Finding the thickness of a film with (001) faces at which BeO (P4_2/mnm) reaches a target electron affinity

Which thickness of a film with (001) faces gives BeO (P4_2/mnm) an electron affinity of 0.968 eV, within 0.010 eV? Runs with WC in GPAW with local orbitals are carried out until this is settled. Before the present calculations, all structures were relaxed with r2SCAN. Calculations can be carried out only at the following settings: 5.4, 8.1, 10.8 and 13.4 Å.

Starting at 8.1 Å, the value comes out as 0.773 eV. The result falls short of the target. With only one run, the direction is not yet known, so 5.4 Å is tried next, giving 0.973 eV. This result lies within the tolerance of the target, and the search ends here.